Using LDA in Quantum ESPRESSO 7.5, we searched among 12 crystals of three elements for one whose refractive index is 2.31, allowing a deviation of 0.02, and calculated the candidates one by one. We took the crystal structures as relaxed earlier with r2SCAN. For each of the candidates, the minimum direct gap is available from previous calculations, as shown below.

| candidate | structure | minimum direct gap (eV) |
|---|---|---|
| PbTiO3 | P4mm | 2.7 |
| ZrHfO4 | P-4m2 | 4.3 |
| SnPbO3 | R3m | 2.1 |
| Ba2SrO3 | Cmcm | 2.6 |
| BaZrO3 | cubic perovskite | 3.3 |
| KTaO3 | R-3 | 4.7 |
| KTaO3 | cubic perovskite | 2.7 |
| HfPbO3 | R3m | 3.0 |
| KNbO3 | R3m | 3.2 |
| Li2HfF6 | P-31m | 7.7 |
| KNbO3 | P4mm | 2.4 |
| CsNbO3 | P4mm | 2.5 |

Since earlier work on crystals of three elements found that a larger minimum direct gap usually accompanies a lower refractive index, the candidates were chosen with this in mind.

We began with KTaO3 (cubic perovskite) and obtained a refractive index of 2.35. That was higher than wanted, so the search continued with HfPbO3, which has a larger minimum direct gap at 3.0 eV. Its result was 2.40. The result for HfPbO3 moved away from the target, contrary to the rule of thumb, so the minimum direct gap is evidently not all that counts. We continued the search from there. Since the value lay above the target, the next candidate was BaZrO3, which has a larger minimum direct gap of 3.3 eV, and its calculation returned 2.22. That was lower than wanted, so the search continued with KNbO3 (R3m), which has a smaller minimum direct gap at 3.2 eV. Its result was 2.31. The search therefore stopped with this crystal as the one being looked for.